The task: find one of 10 crystals of space group Cm whose transverse speed of sound is 3.87 km/s, within 0.09 km/s. We calculate candidates one by one with PET-OMat-S+D3(BJ) in UPET 0.3.1.

For each candidate, earlier calculations provide the mean nearest-neighbour distance. We list these values below.

```
candidate        mean nearest-neighbour distance (Å)
Al2Ga5InSb8                                    2.667
Mg4Te3S                                        2.611
TaNb2P3                                        2.515
Al3SbAsP                                       2.440
Zn4Be2Cd3Hg3S12                                2.316
Zn2Hg3Te4Se                                    2.645
Al2Ga5InP8                                     2.366
Bi3SbTe5Se                                     3.002
AlGaInN3                                       1.950
Al2Ga5InAs8                                    2.466
```

Earlier results for crystals of space group Cm show that those with a larger mean nearest-neighbour distance mostly have a lower transverse speed of sound. We use this to guide the choice.

We start with Bi3SbTe5Se. The result is 1.55 km/s. The value falls short. We choose Zn4Be2Cd3Hg3S12, whose mean nearest-neighbour distance of 2.316 Å is smaller. The calculation yields 2.08 km/s. This is too low. So we pick a crystal with a smaller mean nearest-neighbour distance: AlGaInN3, with 1.950 Å. It gives 3.92 km/s. This crystal fits the target of 3.87 km/s. We end the search here.